The aim is a band gap of 5.069 eV for Mg2ZnO3 (P-3m1), within 0.010 eV. The biaxial strain in the (11-20) plane required is searched for with HSE06@PBE in GPAW. Relaxation of the structures had been carried out beforehand with PBEsol. No settings other than -1, -0.5, 0, +0.5 and +1 % were considered in the runs.

Starting at 0 %, a value of 4.969 eV is obtained. With the value too low and only one run available, the direction is unknown. A second run is therefore made at +1 %, giving 4.800 eV.

From the last two runs, a straight line suggests about −0.59 %. The closest setting available is −0.5 %, which yields 5.021 eV. Linear estimation from the last two results gives about −0.83 %. At −1 %, the nearest setting available, 5.072 eV is obtained. The target is thus met within the tolerance after four runs.